Target: a change in volume per atom of −3.53 % ± 0.20 % for Co2NiRuSi8 (Cmmm), by adjusting the pressure. Calculations: PBEsol, VASP 6.6.1. Settings available for runs: 2.5, 5, 7.5 and 10 GPa. Intermediate values are not covered.

At 10 GPa, the calculation gives −4.69 %. Since the first run already sat at the end of the range and fell short of the target, only settings on one side are left. Next is 5 GPa: −2.50 %.

A straight line through the last two runs reaches the target at about 7.4 GPa. The nearest available setting is 7.5 GPa, which gives −3.63 %. With this result inside the tolerance, the search is complete.

The table below lists all runs described above, in the order in which they were made.

| pressure (GPa) | change in volume (%) |
|---|---|
| 10 | −4.69 |
| 5 | −2.50 |
| 7.5 | −3.63 |